Among 13 crystals of the NiAs type, one is sought whose minimum optical phonon frequency lies within 5.00 cm⁻¹ of 99.94 cm⁻¹. Candidates are calculated one after the other, using MACE-MPA-0 in MACE.

Earlier calculations provide these values of the volume per atom:

```
candidate  volume per atom (Å³)
CuBi                      21.69
CoCu                      11.43
NbN                       10.87
NbCu                      16.85
PtPb                      23.04
NbPt                      19.19
CoTe                      17.68
TiCu                      16.65
NiSn                      17.66
LiB                       10.84
RhB                       10.25
CuSn                      19.37
TiS                       14.84
```

The choice is guided by earlier results for crystals of the NiAs type. In these, a larger volume per atom mostly comes with a lower minimum optical phonon frequency.

1. NbN is calculated first. It gives 188.99 cm⁻¹.
2. This is too high. A crystal with a larger volume per atom is next: CoTe, with 17.68 Å³. It gives 68.78 cm⁻¹.
3. Linear estimate from the last two results: volume per atom of about 15.91 Å³. Nearest remaining candidate: TiCu, at 16.65 Å³. Result: 95.27 cm⁻¹.

The search ends with this crystal, after three runs. Its result is within the tolerance.